To establish the biaxial strain in the (010) plane that gives InPd2Sb (Pmma) an in-plane stress of 0.32 GPa (tolerance 0.04 GPa), a series of CHGNet 0.3.0 calculations was performed with the chgnet package. Runs are available at -2, -1, +1 and +2 % and at no other settings.

The search started at -2 %, where the value obtained was -0.64 GPa. The value obtained so far was too low. Since more stretching needs more tensile stress, the next run used +1 %, which gave 0.22 GPa.

The change was in the correct direction but insufficient, and we therefore proceeded to +2 %, which yielded 0.40 GPa. Although the target of 0.32 GPa is bracketed by the results for +1 % and +2 %, two neighbouring settings, neither lies within the tolerance, so the search stops without a match. The closest result is 0.40 GPa, obtained with +2 %. Interpolating linearly, the target would be reached at roughly +1.6 %.

A complete record of these runs, given in the order in which they were performed, appears in the table below.

| strain (%) | in-plane stress (GPa) |
|---|---|
| -2 | -0.64 |
| 1 | 0.22 |
| 2 | 0.40 |